We seek the strain along [1-100] under uniaxial stress at which ZrCdO3 (R3c) attains a mean nearest-neighbour distance of 2.0902 Å to within 0.0005 Å, determining it through PBEsol calculations in Quantum ESPRESSO 7.5. In practice this question can only be addressed at -3, -1.5, 0, +1.5 and +3 %, since these are the only settings at which runs are possible.

The first run, at 0 %, gives 2.0876 Å. The result so far was too low, and since stretching a crystal usually moves its atoms apart, the next run used +3 %, which gave 2.0904 Å. As this result falls within the tolerance around the target of 2.0902 Å, the search stopped at this point. Exactly 2.0902 Å would, by interpolation between the runs, be attained near +2.79 %.